The share of Ba replaced by Pb at which the density of BaTe (rock salt) reaches 5.11 g/cm³, within 0.20 g/cm³, was determined by calculations with PET-OMAD-S in UPET. The settings at which runs are possible are limited to 0, 25, 50, 75 and 100 %.

A value of 6.55 g/cm³ was obtained from the first run, at 50 %. Too high a value was obtained, and one run does not show which way to go. A second run at 100 % gave 8.32 g/cm³.

A straight line through the last two results gives about 9 % for the target. The nearest available setting is 0 %, which gave 5.25 g/cm³. The tolerance is met by this value, so the search was concluded.